The goal is the share of As replaced by Sb at which ZnAlAsSe (R3m) has a lattice parameter a of 4.13 Å, to within 0.01 Å. Each run uses PBEsol in GPAW 26.7.0. The choice of setting is limited to 0, 33.3, 66.7 and 100 %.

A first calculation at 100 % gives 4.20 Å. The result is too high, and the first run sat at the edge of the range. So only one direction is left. Running 33.3 % gives 4.07 Å.

A straight line through the last two runs reaches the target near 64 %. The nearest available setting is 66.7 %, which gives 4.13 Å. Close enough to the target of 4.13 Å. The search ends after three runs.